Using PBE in SIESTA 5.4.2, we look for the biaxial strain in the (0001) plane that brings the density of ScInN2 (R-3m) to 6.17 g/cm³, within 0.02 g/cm³. We restrict the search to 0, +1.2, +2.4 and +3.6 %, since these are the only settings at which a run is possible.

Our first setting is 0 %. It gives 6.29 g/cm³. The last value is too high, and stretching a crystal usually lowers its density. So we step to +2.4 %, where the calculation returns 6.07 g/cm³. A straight line through the last two runs reaches the target at about +1.3 %. The nearest available setting is +1.2 %, which gives 6.18 g/cm³. That value lies close enough to the target, 6.17 g/cm³, and we stop after three runs.

The table below lists every run described above, in the order in which we made them.

| strain (%) | density (g/cm³) |
|---|---|
| 0 | 6.29 |
| 2.4 | 6.07 |
| 1.2 | 6.18 |